## Search for a target defect formation energy among point defects in crystals that contain sodium

The defect formation energy of 15 point defects in crystals that contain sodium is calculated one candidate at a time, with SevenNet-0 in SevenNet, until one comes within 0.200 eV of 1.790 eV.

Values of outward shift of the neighbours from earlier calculations are available for all candidates and are given below.

| candidate | crystal structure | defect | mean outward shift of neighbours (Å) |
|---|---|---|---|
| Na3CaLuSe4 | P-43m | Na-on-Ca antisite, cell of 36 atoms | -0.01 |
| NaS2 | I-42d | Na vacancy (4-fold site), cell of 23 atoms | 0.11 |
| Na2Mn2SbAs | P4mm | Mn vacancy, cell of 23 atoms | -0.04 |
| Na3InP2O8 | C2/m | Na vacancy (6-fold site), cell of 41 atoms | 0.10 |
| NaTaGeO5 | C2/c | O vacancy (next to 1 Ge and 1 Ta), cell of 31 atoms | -0.05 |
| Na6CuAuO4 | Cmmm | Na vacancy (site 2 of 4), cell of 47 atoms | 0.16 |
| KNaSb2O6 | R3 | Na-on-K antisite, cell of 40 atoms | -0.05 |
| NaLaSeO | R3m | Na vacancy, cell of 27 atoms | 0.05 |
| NaScO2 | R-3m | Na vacancy, cell of 27 atoms | 0.07 |
| NaScNCl | R3m | N vacancy, cell of 51 atoms | 0.30 |
| Na2LiSbO4 | P-6m2 | Li-on-Na antisite, −1% biaxial strain in the (0001) plane, cell of 32 atoms | -0.17 |
| Na5AgF6 | P2/m | Na vacancy (site 3 of 3), cell of 23 atoms | 0.13 |
| Na6GeSe | P-6m2 | Na vacancy (3-fold site), cell of 23 atoms | -0.07 |
| NaAlO2 | R-3m | Al vacancy, +1.2% biaxial strain in the (0001) plane, cell of 27 atoms | 0.20 |
| NaLiAsPN4 | I-4 | Li vacancy, cell of 31 atoms | 0.06 |

Earlier results for point defects in crystals that contain sodium show that a larger outward shift of the neighbours mostly goes with a higher defect formation energy. This tendency guided the choice of candidates.

For the first candidate, the Li vacancy in NaLiAsPN4, the defect formation energy comes out as 3.234 eV. To lower the result, a candidate with a smaller outward shift of the neighbours is selected: the Na-on-Ca antisite in Na3CaLuSe4 (-0.01 Å), giving 1.042 eV. A linear estimate from the last two results places the target near an outward shift of the neighbours of 0.01 Å. The closest remaining candidate is the Na vacancy in NaLaSeO (0.05 Å), which gives 1.926 eV. Its value lies within the tolerance, and it is thus the crystal sought.